Finding the thickness of a hydrogen-capped film with (001) faces that gives Si (diamond) a chosen ionisation energy

At what thickness of a hydrogen-capped film with (001) faces does the ionisation energy of Si (diamond) reach 5.41 eV, to within 0.03 eV? We answer this with calculations using HSE06 in VASP. Before these calculations, the structures were relaxed with a different method, PBEsol. The choice is restricted to 5.4, 8.2, 10.9 and 13.6 Å, since these are the only settings at which a run can be made.

The search opens with a run at 5.4 Å, which gives 5.87 eV.

An extreme setting was used first, and it produced a value above what we want. The search can only go one way from there. The next run, with 10.9 Å, gives 5.42 eV. This is within the tolerance, and the search ends here after two runs.